**Ba2NbBiO6 (P4/mmm): setting the lattice parameter a by pressure**

The goal is the pressure at which Ba2NbBiO6 (P4/mmm) has a lattice parameter a of 4.2365 Å, to within 0.0030 Å. Runs use PET-MAD-S 1.6 in UPET. Runs are restricted to 0, 1.5, 3, 4.5 and 6 GPa, and no other settings can be requested.

The search begins at 0 GPa, with a result of 4.2847 Å. The value so far is too high. Since pressure usually shortens the lattice parameters, the next setting is 3 GPa, which gives 4.2531 Å. A straight line through the last two runs reaches the target at about 4.6 GPa. The nearest available setting is 4.5 GPa, which gives 4.2381 Å. That is close enough to the target of 4.2365 Å, and no further runs are needed.

For reference, the runs described above are listed here in order of execution.

| pressure (GPa) | a (Å) |
|---|---|
| 0 | 4.2847 |
| 3 | 4.2531 |
| 4.5 | 4.2381 |